The task is to find the share of S replaced by Se at which the lattice parameter a of SnS2 (single layer) reaches 3.69 Å, within 0.01 Å. Each run is an LDA calculation in VASP. The workflow accepts 0, 12.5, 50, 75 and 100 % as settings and no others.

The initial run is made at 0 % and gives 3.62 Å. With the first run at an end of the range and its value too low, only one direction is left to explore. The workflow continues with 12.5 %: 3.64 Å. A straight line through the last two runs reaches the target at about 44 %. The nearest available setting is 50 %, which gives 3.70 Å. This is within the tolerance of the target, and the search ends after three runs.